For BPC2 (P222_1), we want a volume per atom of 8.225 Å³ (within 0.009 Å³) and ask which strain along [100] under uniaxial stress gives it. Calculations with PBE in VASP 6.6.1 were used to find out. The calculations could be done at -3.6, -2.4, -1.2 and 0 % only.

We started at 0 % and got 8.345 Å³.

Since stretching a crystal usually gives it more volume and our value was too high, it made sense to try −2.4 % next. That run gave 8.219 Å³. That is within the tolerance, so the search stops here.